## Looking through crystals that contain arsenic for a wanted minimum direct gap

Using r2SCANh in VASP 6.6.1, calculate the minimum direct gap of 12 crystals that contain arsenic one by one until one comes to 0.40 eV within 0.05 eV. Geometries: taken from a prior relaxation with PBE. Each candidate's mean atomic mass, known beforehand, is listed below.

| candidate | mean atomic mass (u) |
|---|---|
| Al2GaAs3 (P3m1) | 58.08 |
| Al4SbAs2P (Amm2) | 51.31 |
| AlIn3As4 (P-43m) | 83.89 |
| CaMgAsBr (Pmm2) | 54.80 |
| Al4SbAs3 (R3m) | 56.81 |
| InAs (wurtzite) | 94.87 |
| Al3Sb2As (Imm2) | 66.56 |
| KTiAsCl2 (P-6m2) | 46.56 |
| AlGaIn2As4 (Pm) | 78.25 |
| In4AsP3 (Amm2) | 78.39 |
| Ga2InAs2P (P3m1) | 72.51 |
| NaMnAs (P4/nmm) | 50.95 |

Within crystals that contain arsenic, earlier results suggest that a higher mean atomic mass mostly means a smaller minimum direct gap. Candidates picked with that in mind.

For Al4SbAs2P, taken first, the calculated minimum direct gap is 1.58 eV. Too high, so next a crystal with a higher mean atomic mass: AlIn3As4 (mean atomic mass 83.89 u), which gives 0.97 eV. Result above target. Next candidate InAs, whose mean atomic mass of 94.87 u is higher. It gives 0.37 eV. Match found: this is the crystal that was looked for. Search closed.